# Selecting from crystals of two elements for a required maximum zone-centre phonon frequency without LO shift

The question here is which of 12 crystals of two elements has a maximum zone-centre phonon frequency without LO shift of 637 cm⁻¹, within 10 cm⁻¹. We calculate the maximum zone-centre phonon frequency without LO shift for one candidate at a time, using PET-OMat-S in UPET. From earlier calculations, the mean nearest-neighbour distance of each candidate is already known. The values are listed below.

\begin{tabular}{lrr}
\hline
candidate & structure & mean nearest-neighbour distance (Å) \\
\hline
AgW4 & Fmmm & 2.737 \\
ThBi & CsCl type & 3.416 \\
In2Ni & antifluorite & 2.699 \\
SiSn2 & P3m1 & 2.666 \\
ZrTa & Cmmm & 2.950 \\
AgMo & CsCl type & 2.786 \\
AlPt4 & I4/m & 2.703 \\
Ge5Sn3 & P-43m & 2.597 \\
Ta2B & CdI2 type & 2.261 \\
V2S5 & Cmmm & 2.267 \\
Co7Ir & Fmmm & 2.476 \\
NiAs & NiAs type & 2.443 \\
\hline
\end{tabular}

In crystals of two elements, as earlier results show, the maximum zone-centre phonon frequency without LO shift mostly decreases as the mean nearest-neighbour distance becomes larger. This served as our guide in the search. The search begins with AgW4. Its maximum zone-centre phonon frequency without LO shift is 200 cm⁻¹. Since the value is too low, the next choice is V2S5, with a smaller mean nearest-neighbour distance of 2.267 Å. Its result is 381 cm⁻¹. The result is below the target. We therefore pick Ta2B, whose mean nearest-neighbour distance is smaller at 2.261 Å, and obtain 635 cm⁻¹. Since this crystal meets the target, we stop here.